The aim is to identify, among 12 crystals of two elements, a crystal whose minimum direct gap is 4.636 eV within 0.100 eV. Calculations with HSE06 in the unnamed code are performed on one candidate at a time.

The following table lists the candidates together with their mean atomic mass, which is already known.

```
candidate          mean atomic mass (u)
Cu2S (Pn-3m)                       53.1
ScN (rock salt)                    29.5
Ta2O5 (Pbam)                       63.1
Cu2O (Pn-3m)                       47.7
MgS (NiAs type)                    28.2
MoO3 (Pnma)                        36.0
PbS (rock salt)                   119.6
ZnS (P6_3mc)                       48.7
ZnS (wurtzite)                     48.7
MgS (zinc blende)                  28.2
CdSe (wurtzite)                    95.7
LaN (P6_3/mmc)                     76.5
```

For crystals of two elements, the minimum direct gap has been found in most cases to decrease as the mean atomic mass increases, which informs the selection of the next candidate.

The search begins with ScN, for which the calculation gives 1.995 eV. The value lies below the target. The next candidate is therefore MgS (NiAs type), with a lower mean atomic mass of 28.2 u, and its calculation yields 4.690 eV. The value lies within the tolerance of the target, and the crystal sought has been identified after two runs.